### Targeting a given minimum direct gap within crystals of space group P-3m1 that contain oxygen

Which of 9 crystals of space group P-3m1 that contain oxygen reaches a minimum direct gap of 5.78 eV, to within 0.10 eV? Candidates are calculated in turn with HSE06@PBE in GPAW. The calculations rest on structures relaxed earlier with r2SCAN.

Each candidate comes with a known mean atomic mass, listed here.

```
candidate  mean atomic mass (u)
Bi2O3                        93
CsMo2BiO8                    55
GaAg2BiO4                    70
LaAl2BiO6                    50
K3NaS2O8                     24
K3NaTe2O8                    37
K3NaSe2O8                    30
La2SO2                       68
SiGeO4                       27
```

For crystals of space group P-3m1 that contain oxygen, earlier results link a higher mean atomic mass with a smaller minimum direct gap in most cases, which indicates where to look next.

For Bi2O3, the first candidate, the result is 2.46 eV.

A value that is too low calls for a lower mean atomic mass, so K3NaTe2O8, whose mean atomic mass is 37 u, is calculated next, giving 4.50 eV.

The value is too low, which points to a lower mean atomic mass. The next candidate, K3NaS2O8 at 24 u, gives 7.57 eV.

The last two results, taken along a straight line, suggest a mean atomic mass of roughly 32 u. Among the candidates left, K3NaSe2O8 with 30 u is the closest match and gives 5.98 eV.

At this point the search is closed without a result. Its guiding rule and the values obtained so far require mean atomic mass between 30 u and 37 u. The untried candidates all lie outside this window. The nearest computed value was K3NaSe2O8's, at 5.98 eV.